The task is to find, among 11 crystals that contain selenium, one with a transverse speed of sound of 1.99 km/s within 0.06 km/s. Candidates are calculated one by one with PBEsol in VASP.

For each candidate, the mean atomic mass is already available:

| candidate | structure | mean atomic mass (u) |
|---|---|---|
| Cd6Te5Se | Cm | 116.0 |
| Tl2Bi2TeSe3 | Cm | 148.9 |
| BaAg2Se2 | I4/mmm | 102.2 |
| MgZnTeSe | R3m | 74.1 |
| Ga3CuP2Se2 | P-4m2 | 61.6 |
| AlInSe3 | R-3 | 75.7 |
| Cd4Te3Se | Cm | 113.9 |
| Mg6TeSeO12 | R-3 | 27.2 |
| Rb2SeCl6 | Fm-3m | 51.4 |
| KAuSe | Cmcm | 105.0 |
| CsRbTeSe4 | Cm | 94.6 |

The search is guided by a trend seen in earlier results for crystals that contain selenium: where the mean atomic mass is higher, the transverse speed of sound is mostly lower.

The calculation for Cd6Te5Se comes first and yields 1.57 km/s. Since the value lies below the target, BaAg2Se2 is chosen next for its lower mean atomic mass of 102.2 u. It yields 1.77 km/s. Drawing a straight line through the last two results gives a mean atomic mass of about 87.0 u. CsRbTeSe4, with 94.6 u, lies nearest and yields 1.38 km/s. The result for CsRbTeSe4 moved away from the target, against the rule of thumb, so the mean atomic mass is not all that counts. To raise the result, a crystal with a lower mean atomic mass is taken: MgZnTeSe (74.1 u). Its result is 2.01 km/s. The result lies within the tolerance, so this crystal is the one sought. The search took four runs.